### The biaxial strain in the (001) plane at which MgCd3Se2S2 (Cm) reaches a set mean nearest-neighbour distance

Runs with PW91 in SIESTA 5.4.2 are used to find the biaxial strain in the (001) plane at which MgCd3Se2S2 (Cm) reaches a mean nearest-neighbour distance of 2.568 Å. A deviation of up to 0.001 Å is accepted. Calculations are available only at -3, -2, -1 and 0 %.

The starting point is 0 %. There the value is 2.570 Å. A result that is too high calls for a change of setting. The change is chosen because stretching a crystal usually moves its atoms apart. -2 % is taken next. It yields 2.556 Å.

The target lies between the results at -2 % and 0 %. The next run is at -1 %, between the two. It gives 2.563 Å. Between -1 % and 0 % there is no further setting. Their results enclose the target of 2.568 Å. Neither lies within the tolerance. 0 % is closest, with 2.570 Å. The target would be reached at about -0.3 % on a straight line.